The question here is which of 9 crystals that contain strontium has a mean nearest-neighbour distance of 2.14 Å, to within 0.03 Å. I calculated the mean nearest-neighbour distance of the candidates one after another with r2SCAN, using the unnamed code.

For all candidates the mean atomic mass is available beforehand. I list it in the following table.

| candidate | mean atomic mass (u) |
|---|---|
| BaSrZrTiO6 (F-43m) | 46 |
| Sr2MgReSe6 (Fm-3m) | 86 |
| Ba2Sr2CaO5 (Cm) | 57 |
| Sr4In2PN (Amm2) | 78 |
| SrCuAs (P6_3/mmc) | 75 |
| SrNiF6 (R-3m) | 33 |
| Sr2RuPbO6 (P4/mmm) | 58 |
| Sr3Si2As4 (C2/c) | 69 |
| Ba5SrGaBiO2 (Pmm2) | 108 |

For crystals that contain strontium, previous results indicate that the mean nearest-neighbour distance is mostly larger when the mean atomic mass is higher. This guided my selection.

1. The first candidate was Sr4In2PN, for which I obtained a mean nearest-neighbour distance of 2.84 Å.
2. The result lies above the target, which calls for a lower mean atomic mass. I took SrNiF6, at 33 u, and its calculation gave 1.88 Å.
3. A linear estimate from the last two results places the target near a mean atomic mass of 45 u. The nearest remaining candidate is BaSrZrTiO6, with 46 u, which gave 2.16 Å.

With this result inside the tolerance, I identified this crystal as the one sought.